We search 11 crystals of space group C2/m for a maximum zone-centre phonon frequency without LO shift of 548 cm⁻¹, within 20 cm⁻¹, calculating one candidate after another with PET-MAD-S 1.6+D3(BJ) in UPET 0.3.1. Earlier calculations provide the bulk modulus for every candidate, listed in the following table.

```
candidate,bulk modulus (GPa)
MgZnCl4,25.11
InSe,29.13
GeSnSe2S2,38.37
TiSn4S10,38.23
Sn3Se2S4,37.28
YSc2Al2N5,199.17
W2TeSe3,42.40
MoTeSe,36.33
Nb2Sn3S10,34.57
Li4AgF5,63.34
YSc5N6,189.52
```

The choice follows a trend seen for crystals of space group C2/m. Earlier results show that a higher bulk modulus mostly comes with a higher maximum zone-centre phonon frequency without LO shift.

Starting with MgZnCl4, we get 329 cm⁻¹. Too low. We move to a higher bulk modulus and take W2TeSe3, with 42.40 GPa, which gives 296 cm⁻¹. W2TeSe3 went the wrong way despite its bulk modulus. So bulk modulus alone does not decide it, and the search goes on. Since that is too low, we choose YSc5N6, with a higher bulk modulus of 189.52 GPa, and obtain 672 cm⁻¹. Too high. We move to a lower bulk modulus and take Li4AgF5, with 63.34 GPa, which gives 554 cm⁻¹. This is the crystal we were after, found after four runs.